The question here: at what pressure does the lattice parameter c of MgZnPbS3 (Imm2) reach 11.35 Å, within 0.01 Å? We answer it with MACE-MPA-0+D3(BJ) calculations in MACE 0.3.16. Keep in mind that the runs are limited to 0, 2, 4 and 6 GPa.

At 0 GPa, the first result is 11.52 Å. We are too high at the moment. Recall that pressure usually shortens the lattice parameters. Following that, we try 2 GPa next, which gives 11.44 Å. Drawing a straight line through the last two results, we expect the target at about 4.2 GPa. At 4 GPa, the nearest setting we can use, the result is 11.36 Å. This lands close enough to 11.35 Å, and we stop.